At what biaxial strain in the (001) plane does the density of Fe2OF3 (Cmcm) reach 4.18 g/cm³, within 0.01 g/cm³? Calculations with PET-OMat-S in UPET answer this question. Only the settings -1, -0.5, 0, +0.5 and +1 % can be computed.

At 0 %, the calculation yields 4.22 g/cm³. The value so far is too high. It is known that stretching a crystal usually lowers its density. The next setting is therefore +0.5 %, on the side this points to. It gives 4.20 g/cm³. A straight line through the last two runs reaches the target at about +1.00 %. The nearest available setting is +1 %, and it gives 4.17 g/cm³. The tolerance is satisfied. The search therefore ends.